**Finding the share of Te replaced by Se that gives ScTe (P6_3/mmc) the wanted mean nearest-neighbour distance**

For ScTe (P6_3/mmc), we look for the share of Te replaced by Se at which the mean nearest-neighbour distance comes to 2.9242 Å, allowing 0.0100 Å either way. We use PET-MAD-S 1.6 in UPET for each calculation. The available settings are 0, 25, 62.5, 87.5 and 100 %, and runs can only be done at these values.

For a start, we try 100 %, which gives 2.7057 Å. Here is what we know so far: the first run used the end of the range, and its value is too low. The remaining settings all lie on one side of it. Trying 87.5 % next, we get 2.7175 Å. The value moved towards the target but did not reach it, so we continue to 62.5 % and get 2.7523 Å. That was the right direction, but we are still short of the target. Going on to 0 % gives 2.9208 Å. Good, that lies within the tolerance of the target value. The search ends here.